# Finding the pressure that gives Be2C (antifluorite) a chosen mean nearest-neighbour distance

We want to know at which pressure the mean nearest-neighbour distance of Be2C (antifluorite) comes to 1.817 Å, allowing a deviation of 0.003 Å. Calculations with PBEsol in Quantum ESPRESSO give the answer. You may choose only among 0, 5, 10, 15 and 20 GPa, since no other settings can be run.

The first run, at 15 GPa, gives 1.826 Å.

At this point the value is too high. It is known that pressure usually brings the atoms closer together, so the search moves to 20 GPa. The result there is 1.815 Å.

This meets the tolerance, and the search finishes.